Volume per atom of TaNbAsP (Imm2) as a function of strain along [010] under uniaxial stress

TaNbAsP (Imm2): the strain along [010] under uniaxial stress that gives a volume per atom of 16.83 Å³ within 0.01 Å³ is sought. Each run uses PET-OMat-S in UPET. The available settings are -0.8, 0, +0.8 and +1.6 %, and no others can be run.

First run at 0 % gives 16.86 Å³.

Current result: too high. Because stretching a crystal usually gives it more volume, -0.8 % is the setting to try next. The run gives 16.83 Å³. This result is close enough to 16.83 Å³, and the search ends.